Calculations with PBEsol in VASP 6.6.1 are carried out on 13 crystals that contain sodium, one at a time, to find one with a formation energy of -1.091 eV/atom, within 0.090 eV/atom.

The mean nearest-neighbour distance of each candidate is known from earlier calculations and is listed below.

\begin{tabular}{lr}
\hline
candidate & mean nearest-neighbour distance (Å) \\
\hline
Na5Li3O4 (P-43m) & 2.25 \\
NaMgBi (P4/nmm) & 3.05 \\
Na3CuH4O4 (Cm) & 1.41 \\
NaNiO2 (P6\_3/mmc) & 1.99 \\
Na2TaNO6 (R32) & 1.68 \\
KNaTaNbO6 (F-43m) & 2.15 \\
Na3AsSe4 (P-42\_1c) & 2.58 \\
RbNaTiO3 (C2/c) & 2.09 \\
Na3TaNb2O9 (Cm) & 2.04 \\
Na3TaNb2O9 (Cmmm) & 2.13 \\
NaCd3 (Cu3Au type) & 3.15 \\
NaBi (P4/mmm) & 3.40 \\
NaTiAs (P4/nmm) & 2.74 \\
\hline
\end{tabular}

In earlier results for crystals that contain sodium, those with a larger mean nearest-neighbour distance have mostly shown a higher formation energy. The search makes use of this relation when selecting candidates.

For NaBi, the first crystal considered, the calculation gives -0.314 eV/atom. Being above the target, this result points to a crystal with a smaller mean nearest-neighbour distance. NaTiAs, whose mean nearest-neighbour distance is 2.74 Å, gives -0.579 eV/atom. From the last two results, a linear estimate indicates a mean nearest-neighbour distance of approximately 1.46 Å. The next candidate is therefore Na3CuH4O4 (1.41 Å), with the result -1.130 eV/atom. The value agrees with the target of -1.091 eV/atom within the tolerance, so this crystal is the one being looked for.